To find the strain along [11-20] under uniaxial stress that brings the volume per atom of GaAsO4 (P3_121) to 14.538 Å³ (tolerance 0.009 Å³), we ran a series of SevenNet-0 calculations in SevenNet. Only the settings -2.4, -1.6, -0.8 and 0 % are accessible in the present set of runs.

A first calculation at 0 % results in 14.602 Å³. At this stage the result was too high. It is known that stretching a crystal usually gives it more volume, so -1.6 % was chosen next, giving 14.479 Å³. A straight line through the last two runs reaches the target at about -0.83 %. The nearest available setting, -0.8 %, gives 14.541 Å³. This meets the target: at -0.8 %, the value is 14.541 Å³, after three runs in total.